Goal: a volume per atom of 15.9 Å³ for RuAs2 (Pnnm), within 0.1 Å³, by adjusting the pressure. Calculations: PBE, CP2K 2026.2. The only settings available for runs are 0, 4, 8 and 16 GPa.

First run: 0 GPa, result 17.3 Å³. The result so far is too high. Since pressure lowers the volume per atom, I moved to 8 GPa, which gives 16.5 Å³.

A straight line through the last two runs reaches the target at about 14.0 GPa. The nearest setting available is 16 GPa, which gives 15.9 Å³. This meets the target of 15.9 Å³ within the tolerance, and I stopped after three runs.